Calculations with r2SCAN in the unnamed code are used to locate the strain along [1-100] under uniaxial stress at which the volume per atom of Zr2Mo2SiC3 (P6_3mc) equals 12.96 Å³ to within 0.01 Å³. Runs are available only at -0.75, 0, +0.75 and +1.5 %.

We begin at +0.75 % and obtain 12.92 Å³.

The last result is too low. Given that stretching a crystal usually gives it more volume, the search continues with +1.5 %. The result there is 12.96 Å³.

The search is complete after two runs, since this value is within the tolerance.